Using r2SCAN in GPAW 26.7.0, we search for the pressure at which AlSb (zinc blende) has a minimum direct gap of 2.780 eV, to within 0.090 eV. Calculations are available only at 0, 2, 4 and 8 GPa.

The first run, at 2 GPa, gives 2.358 eV. The result lies below the target. To establish the direction, a second run at 8 GPa is needed, and it gives 3.062 eV. The linear estimate from the last two runs places the target near 5.6 GPa. We run at 4 GPa, the closest available setting, and obtain 2.614 eV. The search ends unsuccessfully: 4 GPa and 8 GPa are neighbours whose results enclose 2.780 eV, yet both miss the tolerance. Interpolating linearly gives about 5.5 GPa. Of the two, 4 GPa is closer, at 2.614 eV.